### Fermi velocity among crystals of space group F-43m

The question addressed here is which of 9 crystals of space group F-43m has a Fermi velocity of 7.1 ×10⁵ m/s, within 0.3 ×10⁵ m/s. The Fermi velocity is calculated for one candidate at a time with PBE in Quantum ESPRESSO 7.5.

Earlier calculations provide the volume per atom of each candidate, as listed in the following table.

| candidate | volume per atom (Å³) |
|---|---|
| Ni2AgSn | 15.15 |
| AlNiCuRh | 12.69 |
| AlNiCuAg | 13.63 |
| GaNiCuPd | 13.05 |
| NbNiCu2 | 13.19 |
| AlCuAgPt | 14.99 |
| Cu2AgPb | 17.69 |
| ZrVMnOs | 14.89 |
| VFeIrGe | 13.33 |

Among crystals of space group F-43m, previous calculations indicate that a larger volume per atom generally accompanies a higher Fermi velocity. The search is directed accordingly. Starting with Cu2AgPb, the calculated Fermi velocity amounts to 10.1 ×10⁵ m/s. This result is too high, so a crystal with a smaller volume per atom is taken next: VFeIrGe, whose volume per atom is 13.33 Å³. It gives 1.9 ×10⁵ m/s. The last two results, taken along a straight line, suggest a volume per atom near 16.09 Å³. Among those not yet calculated, Ni2AgSn comes closest at 15.15 Å³. Its result is 5.6 ×10⁵ m/s. Taken together with the guiding rule, the results place the volume per atom of the desired crystal between 15.15 Å³ and 17.69 Å³, in keeping with the target of 7.1 ×10⁵ m/s. No candidate yet to be examined has a volume per atom in this range, and the search therefore concluded without a result. Of the crystals computed, Ni2AgSn came closest, with 5.6 ×10⁵ m/s.